### Selection of a crystal with a specified effective electron mass from crystals that contain bromine

The aim was to identify, among 11 crystals that contain bromine, a crystal whose effective electron mass equals 0.22 mₑ to within 0.01 mₑ. Calculations at the PBEsol level were run with VASP for one candidate at a time. The candidates are listed below together with their band gap, taken from earlier calculations.

\begin{tabular}{lr}
\hline
candidate & band gap (eV) \\
\hline
Cs3I2Br (Cmmm) & 3.776 \\
LiCuIBr (P3m1) & 1.736 \\
K3BaSe2Br (P4/mmm) & 1.015 \\
Ag2SnBr4Cl2 (I4/mmm) & 0.895 \\
Rb4IBr3 (Pm-3m) & 4.027 \\
NaBBr4 (Cmcm) & 4.189 \\
Rb4BrF3 (Pm-3m) & 4.766 \\
La2I3Br3 (P-6) & 2.604 \\
Cs2SnPbBr6 (P4/m) & 0.961 \\
Cs2InAgBr2Cl4 (I4/mmm) & 0.423 \\
Rb4Br3F (Pm-3m) & 3.974 \\
\hline
\end{tabular}

The selection is guided by earlier results for crystals that contain bromine, in which a larger band gap mostly went with a larger effective electron mass.

The calculations began with La2I3Br3, whose effective electron mass came out as 1.77 mₑ. Since the last result was too high, a candidate with a smaller band gap was taken. For Cs2InAgBr2Cl4 (0.423 eV), 0.23 mₑ was obtained. This crystal meets the tolerance and is recorded as the result of the search, which required two runs.